**Target density of CoCu6Ag (P4/mmm): search over the biaxial strain in the (001) plane**

This search seeks the biaxial strain in the (001) plane for which the density of CoCu6Ag (P4/mmm) equals 9.20 g/cm³ within 0.01 g/cm³. All runs are SevenNet-0 calculations in SevenNet 0.13.0. Only the settings -3, -2, -1 and 0 % are available for calculation.

The search starts at 0 %, which gives 9.06 g/cm³. The last result was too low. The relevant physical fact is that stretching a crystal usually lowers its density. Accordingly, −1 % was chosen next. This run gave 9.10 g/cm³. Drawing a straight line through the last two runs gives about −3.5 %. At −3 %, the nearest available setting, the result is 9.20 g/cm³. The deviation from 9.20 g/cm³ is within the tolerance. In total, the search took three runs.